## Solution: picking one of the crystals of two elements with a set mean nearest-neighbour distance

The task is to find, among 13 crystals of two elements, one with a mean nearest-neighbour distance of 2.6769 Å within 0.0300 Å. Each candidate is calculated in turn with GFN1-xTB in tblite 0.8.0. The table gives the known mean atomic mass of the candidates:

| candidate | structure | mean atomic mass (u) |
|---|---|---|
| Ru2O3 | C2/c | 50.03 |
| Si13Ge3 | Cm | 36.44 |
| ZrSe2 | Pca2_1 | 83.06 |
| VC | WC type | 31.48 |
| NbW7 | Im-3m | 172.47 |
| Si3Ge | P2/m | 39.22 |
| IrRu11 | Pmm2 | 108.67 |
| BP | P-6m2 | 20.89 |
| Ge5C | Imm2 | 62.53 |
| InP | Pa-3 | 72.90 |
| Si9Sn5 | R3m | 60.45 |
| Ge2Sn | Imm2 | 87.99 |
| V2C | Fd-3m | 37.96 |

Since earlier results for crystals of two elements mostly pair a higher mean atomic mass with a larger mean nearest-neighbour distance, this trend directs the search.

For V2C, the first candidate, the calculation gives 2.0529 Å. The result lies below the target, so IrRu11, whose mean atomic mass is higher at 108.67 u, is tried. It gives 2.6826 Å. After two runs, IrRu11 gives 2.6826 Å and so meets the target of 2.6769 Å.